**Searching among crystals that contain calcium for a prescribed minimum direct gap**

Calculations with GPAW, using TASK, are performed candidate by candidate in order to find which of 14 crystals that contain calcium has a minimum direct gap of 2.058 eV, within 0.100 eV. Before these calculations, the structures were relaxed using PBE.

The following table lists the known mean atomic mass of all candidates.

| candidate | structure | mean atomic mass (u) |
|---|---|---|
| BaCaTi2O6 | Imm2 | 36.91 |
| CaMgAsI | Pmm2 | 66.55 |
| CaIn2As2 | P6_3/mmc | 83.91 |
| CaMg2Sb2 | P-3m1 | 66.44 |
| CaS | rock salt | 36.07 |
| CaS | P6_3/mmc | 36.07 |
| SrCaMg2H8 | P-3m1 | 15.36 |
| SrCaSn2O6 | P4/mmm | 46.11 |
| CaCdAsI | Pmm2 | 88.58 |
| CaF2 | fluorite | 26.02 |
| CaHgGeSe3 | P-6 | 91.70 |
| CaZrHfPbO6 | F-43m | 61.30 |
| CaTe2 | Pa-3 | 98.43 |
| CaTiO3 | cubic perovskite | 27.19 |

Which candidate to try is decided with reference to crystals that contain calcium, for which earlier work shows that a higher mean atomic mass is mostly accompanied by a smaller minimum direct gap.

First in line is CaTiO3, with a calculated minimum direct gap of 3.158 eV.

As the result exceeds the target, the next candidate should have a higher mean atomic mass. BaCaTi2O6, with 36.91 u, yields 3.255 eV.

The calculation for BaCaTi2O6 runs counter to the rule of thumb and takes the result further from the target. Clearly, the mean atomic mass is not the whole story, and the search continues. To lower the result, a candidate with a higher mean atomic mass is needed, and CaZrHfPbO6 (61.30 u) is calculated next, giving 4.510 eV.

Against expectation, CaZrHfPbO6 lies further from the target than before, which shows that the mean atomic mass alone does not decide the outcome. We proceed with the search. As the result exceeds the target, the next candidate should have a higher mean atomic mass. CaHgGeSe3, with 91.70 u, yields 2.027 eV.

As the value lies within the tolerance of the target, this crystal is the one sought, found after four runs.